At which thickness of a film with (101) faces does the density of states near the Fermi level of CoCuSn4 (P4/mmm) reach 0.624 states/eV per atom within 0.009 states/eV per atom? Determined by calculations with r2SCAN in VASP 6.6.1. Of all settings, only 3.6, 7.2, 10.8 and 14.4 Å can be used for runs.

At 14.4 Å the value is 0.447 states/eV per atom. The first run used the extreme setting, and its value was too low, so only settings on one side remain. Next is 7.2 Å, giving 0.508 states/eV per atom. The step helped but not enough. Continuing to 3.6 Å gives 0.627 states/eV per atom. The search is complete after three runs, as this result lies within tolerance.